The aim is to find, among 9 films that contain nitrogen, a crystal whose band gap equals 0.50 eV to within 0.06 eV. Candidates are evaluated successively by PBE calculations with the unnamed code. For each candidate, the mean nearest-neighbour distance has been determined in earlier calculations. These values are collected below.

| candidate | crystal structure | film | mean nearest-neighbour distance (Å) |
|---|---|---|---|
| MoN(10-10) | P6_3/mmc | 7.4 Å | 2.1214 |
| Y2Sc3N5(110) | I4/mmm | 9.4 Å | 2.2366 |
| AlBPN(11-20) | P3m1 | 7.9 Å | 1.7138 |
| AlGa4InN6(010) | Cm | 14.7 Å | 1.9318 |
| ZnGeN2(11-20) | R3m | 8.1 Å | 1.8650 |
| In5AsN4(100) | Imm2 | 5.5 Å | 2.1796 |
| ZrTiN2O(010) | Cc | 10.8 Å | 1.9687 |
| InBPN(11-20) | P3m1 | 6.8 Å | 1.7557 |
| HfVN2(001) | Pmmn | 15.3 Å | 2.1328 |

The choice of the next candidate is informed by earlier results for films that contain nitrogen, in which the band gap tends to be smaller where the mean nearest-neighbour distance is larger.

The initial candidate, ZrTiN2O(010), returns a band gap of 1.57 eV.

The result being too high, the search proceeds to In5AsN4(100), whose mean nearest-neighbour distance of 2.1796 Å is larger. It returns 0.45 eV.

This crystal is therefore the one sought, and the search ends after two runs.